Tuning the strain normal to the plane of Cd2TeSe (R-3m) by biaxial strain in the (0001) plane

The question is which biaxial strain in the (0001) plane brings the strain normal to the plane of Cd2TeSe (R-3m) to −2.6 %, within 0.3 %. It is answered with PBEsol in VASP. Values are available at -2.4, -1.2, +1.2 and +2.4 %. Other settings have no entries.

First run: at −1.2 %, 1.3 %. The last value was too high. It is known that a crystal that is stretched in a plane usually gets thinner across it. The next run therefore uses +2.4 %, and the result is −2.6 %. That is within the tolerance. In total the search took two runs.